### A target band gap among crystals that contain zinc

For a set of 11 crystals that contain zinc, the task is to find one with a band gap of 0.518 eV, within 0.100 eV. Candidates are calculated one by one with LAK in VASP 6.6.1.

The table below lists the mean nearest-neighbour distance of every candidate, taken from earlier calculations.

\begin{tabular}{lrr}
\hline
candidate & structure & mean nearest-neighbour distance (Å) \\
\hline
ScZnAsSe & R3m & 2.5310 \\
ZnAl3 & Cu3Au type & 2.8197 \\
ZnAuAs & half-Heusler & 2.7113 \\
La2ZnSiO6 & R-3 & 1.9696 \\
ZnGeO3 & R3c & 1.9064 \\
ZnSiP2 & P-4m2 & 2.3103 \\
LiMg2Zn & Heusler & 2.8664 \\
Zn3CdSe2S2 & P3m1 & 2.4297 \\
Zn3CdO4 & P-4m2 & 2.0337 \\
MgZn3O4 & Pmm2 & 1.9846 \\
ZnS & rock salt & 2.5608 \\
\hline
\end{tabular}

The choice was guided by earlier results for crystals that contain zinc, among which those with a larger mean nearest-neighbour distance mostly have a smaller band gap.

Starting with La2ZnSiO6, the calculated band gap is 4.841 eV. Too high, so a crystal with a larger mean nearest-neighbour distance is tried: ZnAl3, at 2.8197 Å, which gives 0.000 eV. From a straight line through the last two results, the target should lie at a mean nearest-neighbour distance of about 2.7287 Å. ZnAuAs, at 2.7113 Å, is the nearest of those left and gives 0.000 eV. The value lies below the target. The next candidate, ZnS, has a smaller mean nearest-neighbour distance of 2.5608 Å and gives 0.498 eV. The search stopped here, since this crystal gives the required value within the tolerance.